Selection from crystals of space group Pm by Young's modulus

The aim is to find, among 16 crystals of space group Pm, one with a Young's modulus of 45 GPa, within 10 GPa. Candidates are calculated one by one with PET-OMat-S in UPET.

The mean nearest-neighbour distance of each candidate is known from previous calculations:

| candidate | mean nearest-neighbour distance (Å) |
|---|---|
| Ni2IrMoSi4 | 2.40 |
| CoCuAu2Pd2 | 2.63 |
| CoNiRhRu | 2.52 |
| Cs3KAg2As2 | 3.13 |
| Ti4PdPt3Si8 | 2.48 |
| Cd5TeSe3S | 2.67 |
| VNi2PtSi4 | 2.33 |
| Mg3Zn2Cd3Se8 | 2.56 |
| AlGa3SbAs3 | 2.51 |
| Ga3In3SbAs4P | 2.54 |
| TaCo3Ni3Mo | 2.50 |
| AlGaIn4P6 | 2.47 |
| B4PN3 | 1.62 |
| GaIn5P6 | 2.51 |
| HfCo2NiSi4 | 2.35 |
| HfTi2Ni2Si3 | 2.39 |

Trend from earlier results, limited to crystals of space group Pm: larger mean nearest-neighbour distance, mostly lower Young's modulus. Candidates are picked accordingly. For HfCo2NiSi4, the first candidate, the Young's modulus comes out as 147 GPa. Too high. The next choice is Mg3Zn2Cd3Se8, whose mean nearest-neighbour distance is larger at 2.56 Å. It yields 48 GPa. The target value 45 GPa is met by this crystal, and the search stops.